Using GPAW 26.7.0 with PBEsol, we locate the biaxial strain in the (001) plane at which CaMgAsI (Pmm2) reaches a volume per atom of 35.979 Å³ to within 0.010 Å³. The available settings are limited to 0, +0.5, +1 and +1.5 %.

The search begins at 0 %, which gives 35.776 Å³. So far the result is too low. From physics, stretching a crystal usually gives it more volume. This points to +1 %, and the run gives 35.976 Å³. This value is within the tolerance, which ends the search.